For Mn2FeNi9 (Cmmm), the density depends on the biaxial strain in the (001) plane. The aim is to find the setting that gives 8.91 g/cm³ within a tolerance of 0.01 g/cm³, and PBEsol calculations in Quantum ESPRESSO are used for this. Only a limited set of settings is available for the calculations, namely -2, -1, 0, +1 and +2 %.

The first run, at -2 %, gives 9.11 g/cm³. The next setting is fixed by the observation that stretching a crystal usually lowers its density. As the present value is too high, the run is made at -1 %. It gives 9.02 g/cm³. The linear estimate from the last two runs is about +0.2 %. Since 0 % is the nearest available setting, it is chosen, and it gives 8.94 g/cm³. The last step went in the right direction but not far enough, so the setting is moved further, to +1 %. This gives 8.87 g/cm³. The search is ended without success. Although 8.91 g/cm³ is bracketed by the results for 0 % and +1 %, both lie outside the tolerance. The best available setting is 0 %, with 8.94 g/cm³, while interpolation suggests that the target would be reached at about +0.4 %.